We set out to find which biaxial strain in the (0001) plane gives AlGa3O6 (R3) a volume per atom of 9.809 Å³, within 0.030 Å³, by calculating with PBE in VASP. Only certain settings are open to the calculations here, namely -1, 0, +1 and +2 %.

The first run, at 0 %, gives 9.751 Å³.

At this point the value is too low. It is well established that stretching a crystal usually gives it more volume, so +1 % is the sensible next step. It gives 9.887 Å³. The search ends without a match. The target of 9.809 Å³ lies between the results for 0 % and +1 %, which are neighbouring settings, but neither comes within the tolerance. The closer of the two is 0 %, at 9.751 Å³, and a straight line between the two results would reach the target at about +0.4 %.